Our aim is a lattice parameter c of 6.129 Å for MnTe (NiAs type), within 0.005 Å, by choosing the pressure. We find the right setting through PBEsol calculations done with VASP 6.6.1. For this question, results are available only for 0, 0.5, 1 and 2 GPa.

We begin at 1 GPa, which gives 6.184 Å. The result is too high. Physics helps with the next choice here: pressure usually shortens the lattice parameters. Following this, we move to 2 GPa, which gives 6.131 Å. This is within the tolerance, so the search ends here.